Calculations with MACE-MPA-0 in MACE 0.3.16, one candidate at a time, are used to find which of 10 crystals that contain nitrogen has a formation energy of -0.7488 eV/atom, allowing 0.0400 eV/atom.

Earlier calculations already provide the mean nearest-neighbour distance of each candidate, listed in the table below.

| candidate | mean nearest-neighbour distance (Å) |
|---|---|
| ZrCrN2 (P4/mmm) | 2.1843 |
| Zr2N2O (Pnma) | 2.2358 |
| Zr6NbN7 (R-3m) | 2.2876 |
| TaSN (P2_1/c) | 2.2564 |
| TiCrCN (Cm) | 2.0153 |
| Zr4HfN5 (C2/m) | 2.2663 |
| LaZrN2 (R-3m) | 2.3868 |
| YSc4InN6 (Pm) | 2.2590 |
| Nb2Mo2CN3 (P3m1) | 2.1978 |
| ScAlGa2N4 (Cm) | 2.0567 |

Among crystals that contain nitrogen, the mean nearest-neighbour distance and the formation energy tend to move in opposite directions in earlier results, so a larger mean nearest-neighbour distance points to a lower formation energy. This helps decide where to look. First in line is LaZrN2, with a calculated formation energy of -1.5940 eV/atom. Being too low, the result points towards a smaller mean nearest-neighbour distance, so ZrCrN2 is tried next. Its mean nearest-neighbour distance is 2.1843 Å, and it yields -1.0102 eV/atom. Joining the last two results with a straight line points to a mean nearest-neighbour distance of about 2.0936 Å. Among those still untried, ScAlGa2N4 (2.0567 Å) is nearest, and its result is -0.7631 eV/atom. That is within the tolerance, so this crystal is the one the search was looking for, found after three runs.